### Searching crystals that contain silver for a wanted shear modulus

The target was a shear modulus of 13.06 GPa, within 2.00 GPa. The candidates were 13 crystals that contain silver. I calculated one at a time, with PET-OMat-S in UPET.

Earlier calculations give the volume per atom for each candidate:

```
candidate            volume per atom (Å³)
In2Ni3Ag3 (Pm)                       15.8
Mg6AgAu (P4/mmm)                     19.8
CoAgSn (I4/mmm)                      17.2
CuAg2Rh (P4/mmm)                     15.3
Ag5Sn (R32)                          18.8
Co2CuAg (P2/m)                       12.9
ZnInAgTe3 (Cm)                       33.2
Ni4CuAgSn2 (P4/mmm)                  14.0
Al4Co2AgRu (I4/mmm)                  13.2
K2CoAgF6 (Fm-3m)                     15.4
AlGaAg2Te4 (Pc)                      31.6
MgCdAg2 (Heusler)                    19.0
Fe2Co4AgSi (R-3m)                    11.8
```

Among crystals that contain silver, a larger volume per atom mostly goes with a lower shear modulus. That guides the choice here.

First up was Fe2Co4AgSi. The result was 76.81 GPa. Too high. Next was AlGaAg2Te4, with a larger volume per atom of 31.6 Å³. The result was 16.02 GPa. Drawing a straight line through the last two points gives a volume per atom of roughly 32.6 Å³. ZnInAgTe3, at 33.2 Å³, is the nearest one left. It gave 14.41 GPa. That matches 13.06 GPa within the tolerance. This is the one. It took three runs.